# Screening crystals that contain silver for a target longitudinal speed of sound

Candidates from 12 crystals that contain silver are calculated one by one with PET-OMAD-S in UPET until one has a longitudinal speed of sound of 3.934 km/s within 0.070 km/s. From earlier calculations, the candidates have the following volumes per atom.

| candidate | structure | volume per atom (Å³) |
|---|---|---|
| GaAgPtRu | F-43m | 14.62 |
| AlGa3Ag4S8 | C2 | 20.88 |
| HfAg2MoO6 | R-3 | 11.95 |
| Ga2CuAgSe4 | Aem2 | 23.03 |
| Al2Cu5Ag | R-3m | 12.74 |
| InAg4Au2Sn | P3m1 | 18.48 |
| Ag2Bi | R-3m | 21.46 |
| Al3Ag | I4/mmm | 16.39 |
| AgW3 | P2/m | 15.87 |
| AlGaAg2Se4 | I-4 | 24.18 |
| Mg4AgAu3 | Im-3m | 17.31 |
| Y3InAg2 | P-3m1 | 23.86 |

For crystals that contain silver, earlier results indicate that the longitudinal speed of sound is mostly lower where the volume per atom is larger. This guides the choice.

The first candidate, AlGa3Ag4S8, gives 4.575 km/s. The value exceeds the target, so AlGaAg2Se4, with a larger volume per atom of 24.18 Å³, comes next and gives 3.769 km/s. A straight line through the last two points gives a volume per atom of about 23.50 Å³. We take Y3InAg2, whose volume per atom of 23.86 Å³ is nearest among those left, and obtain 3.771 km/s. Since the result is too low, we turn to a smaller volume per atom and take Ga2CuAgSe4 (23.03 Å³). It gives 3.950 km/s. This is the crystal sought, and the search ends.